Calculations with PBEsol in VASP 6.6.1 are used to find the pressure at which the electronic permittivity of Si2GeSnO8 (Immm) equals 3.86 within 0.01. Runs are restricted to 0, 3, 6, 9 and 12 GPa, and the search is confined to these settings.

A first run at 0 GPa yields 3.99.

The opening run, at the extreme setting, gave a value above the target. That leaves settings on a single side, and 6 GPa came next, with a result of 3.92.

By a straight line through the last two runs, the target lies at about 11.1 GPa. Taking the nearest setting, 12 GPa, the result is 3.86.

That result is within the tolerance, and the search stops after three runs.